**Search for a given effective hole mass among crystals that contain phosphorus**

The question was which of 13 crystals that contain phosphorus had an effective hole mass of 0.077 mₑ, within 0.009 mₑ. The effective hole mass was calculated for one candidate at a time with PBE in VASP.

Below, each candidate is listed with its minimum direct gap, taken from earlier calculations.

```
candidate    structure  minimum direct gap (eV)
Al5BP6              Cm                     1.20
Al3InP4           P3m1                     1.65
Al3As2P           Imm2                     1.61
Ga3AsP2           P3m1                     0.94
Ga4As3P           Amm2                     0.44
Al6As5P           P31m                     1.77
Al5Ga2As5P2        R3m                     1.13
Al2Ga4As3P3      P-4m2                     1.18
Ga4InP5           Imm2                     1.19
Al5GaAs4P2          Cm                     1.69
Al4As3P           P3m1                     1.70
AlIn4P5            R3m                     0.77
AlGa2SbP2         Imm2                     0.68
```

For crystals that contain phosphorus, earlier results indicated that the effective hole mass was mostly larger where the minimum direct gap was larger. This rule guided the search. AlIn4P5 was calculated first. Its effective hole mass was 0.161 mₑ. The result was too high, so a crystal with a smaller minimum direct gap was taken next: Ga4As3P, whose minimum direct gap is 0.44 eV. It gave 0.076 mₑ. This was the crystal sought, and the search ended after two runs.